Adjusting share of S replaced by Se to reach a target lattice parameter c in ZrHfSi2S2 (P4mm)

Target for this search: a lattice parameter c of 8.24 Å for ZrHfSi2S2 (P4mm), within 0.01 Å, set by choosing the share of S replaced by Se. The runs are done with PET-OMAD-S in UPET 0.3.1. For now, the runs are limited to the settings 0, 25, 50 and 75 %.

Starting at 50 %, the calculation gives 8.18 Å. Next comes 25 %, because the value is too low and one run alone does not tell which way to go. This gives 8.07 Å. A straight line through the last two runs reaches the target at about 64 %. The nearest available setting is 75 %, which gives 8.24 Å. This lies within the tolerance, so the search ends here.